### Hunting for a particular density among crystals of three elements

Calculations with RPBE in GPAW 26.7.0, made one candidate at a time, are used to find which of 14 crystals of three elements reaches a density of 6.22 g/cm³, within 0.20 g/cm³. For every candidate, the mean atomic mass is known in advance:

```
candidate  structure  mean atomic mass (u)
CdSiO3          R-3c                 37.70
AlGa2As3       I-4m2                 65.20
Ru4Si3Pb          R3                 86.97
AlGaNi2       P4/mmm                 53.52
LaNbO4         P-4m2                 49.30
LiNbO3        P4/mbm                 29.57
Ge2SnPb        P-4m2                117.79
Ge4TeS3        Pm-3m                 64.29
SiGe3O8         Pmm2                 31.16
TiPb2O6         C222                 62.03
Al2PN           P3m1                 24.74
Al2AsP           R3m                 39.96
Al4As3P         Pmm2                 45.46
Ru4Si3Sn          R3                 75.91
```

Among crystals of three elements, a higher mean atomic mass has usually gone hand in hand with a higher density. That pattern steers the search.

The search opens with AlGaNi2, and the result is 7.06 g/cm³.

To bring the value down, the next choice has a lower mean atomic mass: Al4As3P, at 45.46 u, giving 3.23 g/cm³.

A linear estimate from the two latest results places the target at about 51.75 u in mean atomic mass. LaNbO4, at 49.30 u, is the closest remaining candidate, giving 6.20 g/cm³.

This is the crystal being sought, so the search ends here.